**A step-by-step screen of crystals of space group Pmc2_1 for a wanted volume per atom**

This search asks which of 13 crystals of space group Pmc2_1 reaches a volume per atom of 8.211 Å³, with a tolerance of 0.300 Å³. The calculations use PBEsol in the unnamed code and treat the candidates one by one. For each candidate the mean atomic mass is known in advance, as the following table shows.

```
candidate,mean atomic mass (u)
HfWO5,63
SrSc2ZrO6,36
SrSc2HfO6,45
ZnAlNO,31
SrSc2TiO6,32
HfMoO5,51
PdIrGe2,111
ZrPdSi2,63
GaAlN2,31
AlBN2,16
AlBSbAs,59
Ti2SiC,34
NbWO5,51
```

We can let earlier results guide the search. Among crystals of space group Pmc2_1, those with a higher mean atomic mass have mostly also shown a larger volume per atom.

The first candidate is SrSc2TiO6, and the calculation gives a volume per atom of 11.583 Å³. To bring the value down toward the target, we pick a crystal with a lower mean atomic mass, namely AlBN2 with 16 u. It yields 8.040 Å³. So this is the crystal we were looking for, with a result close enough to 8.211 Å³. The search took two runs.